Goal: a volume per atom of 10.953 Å³ (tolerance 0.020 Å³) for La2YAl3O9 (P4/mmm), by adjusting the biaxial strain in the (001) plane. Method: PBE in the unnamed code. The available settings are limited to -0.75, 0, +0.75 and +1.5 %, and I have no runs at any other value.

I began with a run at 0 %, which gave 10.803 Å³. So far the result is too low. It is known that stretching a crystal usually gives it more volume. On that basis I continued with +0.75 %, which gave 10.908 Å³. The value moved the right way, but not enough. The next run, at +1.5 %, gave 11.014 Å³. This search stops without a setting that meets the tolerance. The target of 10.953 Å³ falls between the results of the adjacent settings +0.75 % and +1.5 %, and neither is close enough. The best available is +0.75 %, which gave 10.908 Å³. A linear estimate between them places the target at about +1.07 %.